Using VASP with PBE, a series of runs is made to locate the biaxial strain in the (110) plane at which the maximum zone-centre phonon frequency without LO shift of Si (diamond) matches 511 cm⁻¹ to within 1 cm⁻¹. The set of permitted settings is limited to -1.6, -0.8, 0, +0.8 and +1.6 %, and any run must use one of these.

Starting at 0 % yields 502 cm⁻¹. This is below the target, and a single run does not show which way to move, so a second run is made at +1.6 %. It gives 495 cm⁻¹. On a linear estimate from the two most recent runs, the target lies near -2.06 %. A run at -1.6 %, the nearest available setting, gives 519 cm⁻¹. Fitting a straight line to the last two results puts the target at roughly -0.53 %. The closest setting that can be used is -0.8 %, and it gives 511 cm⁻¹. With this the target of 511 cm⁻¹ is met to within tolerance, and no further runs are needed.